### Finding the biaxial strain in the (100) plane that gives BiSb3Te5Se (Cm) the right volume per atom

Calculations with PBE+D3(BJ) in VASP are used to track down the biaxial strain in the (100) plane at which the volume per atom of BiSb3Te5Se (Cm) comes to 30.26 Å³, allowing a margin of 0.07 Å³. Because runs can only be performed at -4.5, -3, -1.5 and 0 %, the question comes down to choosing among these settings.

To begin with, a run at 0 % gives 31.10 Å³. So far the result is too high. Physics offers a guide here: stretching a crystal usually gives it more volume. Following that hint, the next run uses -3 % and yields 30.22 Å³. This result is close enough to the target of 30.26 Å³, and the search stops.